### Tuning the band gap of Ge3Sn5O8 (Imm2) by biaxial strain in the (001) plane

Which biaxial strain in the (001) plane gives Ge3Sn5O8 (Imm2) a band gap of 0.77 eV, within 0.02 eV? Runs with r2SCAN in the unnamed code settle it. All crystal structures had been relaxed with r2SCAN+rVV10 before these calculations. You can run the calculation at 0, +0.75, +1.5 and +2.25 %, but at no other setting.

A first calculation at 0 % yields 0.40 eV. An extreme setting was tried first. Its result falls short of the target, which leaves settings on one side only. Next: +0.75 %, with 0.53 eV. A linear estimate based on the last two runs gives about +2.13 %. The closest setting available is +2.25 %, with 0.77 eV. The result is close enough to 0.77 eV, and the search ends here.